We run Quantum ESPRESSO 7.5 with PBEsol on NbP2 (C2/m) and change the thickness of a film with (100) faces until the surface energy lands on 2.439 J/m², within 0.003 J/m². The runs are limited to 3.9, 7.7, 11.6 and 15.4 Å, and nothing in between.

We begin with 3.9 Å, which gives 2.320 J/m². Starting at an end of the range, we get a value that is too low. That leaves one direction to search in. 11.6 Å comes next and gives 2.438 J/m². Close enough: the result sits within the tolerance, so the search ends here.